### A step-by-step screen of crystals that contain tantalum for a wanted formation energy

The task is to pick out, from 16 crystals that contain tantalum, one that has a formation energy of -1.019 eV/atom within 0.100 eV/atom. We calculate the formation energy for a single candidate at a time with PBEsol, run in VASP.

Earlier calculations have already provided the volume per atom for every candidate, as shown in the table below.

```
candidate             volume per atom (Å³)
Ta2Nb2CrN5 (C2/m)                   10.184
TaPd (R-3m)                         16.016
TiTa5C6 (P-3m1)                     10.807
TaNb3S8 (P2/m)                      18.936
TaVSi2Ge2 (Cm)                      14.325
TaAlP2Cl2 (P2/m)                    18.304
LuSc5Ta2O14 (C2)                    11.619
Sc2TaNbO8 (P2)                      11.567
TaNb3 (Fm-3m)                       17.538
Ta3Nb3Ge2 (R32)                     16.695
Ta3W3C2N (P3)                       12.818
Zr2TiTaSi8 (Amm2)                   15.297
TaC (P3m1)                          13.731
Ti2TaNbCu2Ru2 (Pmm2)                14.609
ZrTaPC (P4/mmm)                     14.318
Ti2TaIrO8 (Pmmm)                    10.824
```

To choose among the candidates, we rely on earlier results for crystals that contain tantalum. In those, a larger volume per atom has mostly been accompanied by a higher formation energy. We begin with TiTa5C6, whose formation energy comes out as -0.729 eV/atom. The result is too high. Following our rule, we turn to Ta2Nb2CrN5, which has a smaller volume per atom of 10.184 Å³, and obtain -1.038 eV/atom. This crystal therefore meets the target of -1.019 eV/atom within the tolerance, and the search stops after two runs.